Finding the pressure that gives HfMoN2 (P-6m2) a chosen Fermi velocity

We look for the pressure at which the Fermi velocity of HfMoN2 (P-6m2) reaches 2.547 ×10⁵ m/s within 0.010 ×10⁵ m/s, and answer this with rev-vdW-DF2 calculations in CP2K 2026.2. Only the settings 0, 5, 10 and 15 GPa are open to calculation.

At 0 GPa, the first run yields 2.329 ×10⁵ m/s. A first result below the target at the outermost setting leaves only one direction open. The search therefore turns to 10 GPa and finds 2.475 ×10⁵ m/s.

The last two runs, joined by a straight line, point to about 14.9 GPa. At 15 GPa, the nearest available setting, the result is 2.546 ×10⁵ m/s. This is close enough to the target of 2.547 ×10⁵ m/s, which ends the search after three runs.